Question: which of 10 crystals of space group Immm that contain sulfur has a shear modulus of 50.2 GPa, within 0.5 GPa? We calculate the shear modulus one candidate at a time, using PBEsol in the unnamed plane-wave code.

The formation energy of every candidate is already known from earlier calculations. Here they are.

```
candidate  formation energy (eV/atom)
Cd3Se2S                       −0.4990
Sc2TeS2                       −1.7171
Mg2SnS3                       −1.0791
Ge3Se2S                       −0.2491
Pb3Se2S                       −0.5426
Sn3PbSeS3                     −0.4818
Pb3SeS2                       −0.5499
Sn3Se2S                       −0.4487
Mn2ZnS3                       −0.4725
Ba2SrS3                       −2.1626
```

Among crystals of space group Immm that contain sulfur, a higher formation energy mostly goes with a higher shear modulus. This comes from earlier results. It helps us pick the next candidate.

Candidate 1 is Pb3Se2S. It gives 30.9 GPa. This is too low. So we pick a crystal with a higher formation energy: Ge3Se2S, at −0.2491 eV/atom. It gives 50.3 GPa. This crystal meets the target of 50.2 GPa within the tolerance. We stop here, after two runs.